The question considered here is which biaxial strain in the (001) plane gives FeNi2 (I4/mmm) a density of 8.80 g/cm³, to within 0.01 g/cm³. It is answered with SevenNet-0 calculations carried out in SevenNet 0.13.0. The set of settings at which calculations were possible is limited to 0, +0.8, +1.6 and +2.4 %.

A first run is made at 0 %, giving 8.94 g/cm³. At this stage the result is too high. It is known that stretching a crystal usually lowers its density, and the search therefore moves to +1.6 %. This setting gives 8.84 g/cm³.

A linear estimate from the last two runs places the target near +2.24 %. The closest setting that can be used is +2.4 %, and there the value is 8.80 g/cm³. This lies within the tolerance around the target of 8.80 g/cm³, and the search ends after three runs.